This part of the data set records a search for the biaxial strain in the (001) plane that brings the mean nearest-neighbour distance of SrSnO3 (Imma) to 2.1598 Å, to within 0.0010 Å, using calculations with MACE-MPA-0+D3(BJ) in MACE. The settings available for runs are -1.5, -0.75, 0, +0.75 and +1.5 %, and each run uses exactly one of them.

Starting at 0 %, the value obtained is 2.1555 Å. The value so far was too low, and since stretching a crystal usually moves its atoms apart, the search moved to +0.75 %, which gave 2.1602 Å. That result lies close enough to the target of 2.1598 Å, and no further runs were needed. The interpolated setting for exactly 2.1598 Å lies at about +0.686 %.